## Finding a crystal with a specified effective electron mass among crystals of three elements

The goal is a crystal with an effective electron mass of 0.661 mₑ, within 0.020 mₑ. The candidates are 12 crystals of three elements. We compute them one after another with PBEsol in Quantum ESPRESSO.

For each candidate, the minimum direct gap is known from previous calculations. These values are shown below.

| candidate | structure | minimum direct gap (eV) |
|---|---|---|
| Zr3Si3N8 | P-6 | 2.06 |
| Sc2CdO4 | spinel | 2.82 |
| Zn4TeS3 | Cm | 0.81 |
| Y3ScO6 | P-3m1 | 3.35 |
| MgBe3Te4 | P-43m | 1.94 |
| MgCd2Te3 | P3m1 | 1.02 |
| HfGa4O8 | C2/m | 2.88 |
| Al5GaN6 | Amm2 | 2.79 |
| NaNO3 | R-3c | 3.33 |
| Mg3HgF8 | C2/m | 3.29 |
| ScInO3 | R3c | 2.89 |
| BeTeO4 | I-4 | 2.97 |

In earlier results for crystals of three elements, a larger minimum direct gap usually accompanies a larger effective electron mass. Candidates are chosen with this in mind. We start with Zn4TeS3, which gives 0.153 mₑ. The result is too low. We therefore pick a crystal with a larger minimum direct gap: MgBe3Te4, at 1.94 eV. It gives 0.402 mₑ. By a linear estimate, the target corresponds to a minimum direct gap of about 3.12 eV. BeTeO4, at 2.97 eV, is the nearest remaining choice. It yields 0.668 mₑ. With this result inside the tolerance, the search identifies this crystal and stops.